Goal for SiSn (I-4m2): find the pressure that gives a lattice parameter c of 2.94 Å, to within 0.01 Å. Runs are done in UPET 0.3.1 at the PET-OMat-S level. We can set up runs at 0, 1.5, 3 and 6 GPa and at no other setting.

Run 1, at 0 GPa, yields 3.04 Å.

So far the value is too high. Known from physics: pressure usually shortens the lattice parameters. Next run uses 3 GPa and gives 2.98 Å.

A straight line through the last two runs reaches the target at about 5.0 GPa. The nearest available setting is 6 GPa, which gives 2.95 Å.

Close enough to 2.94 Å. Stopped after three runs.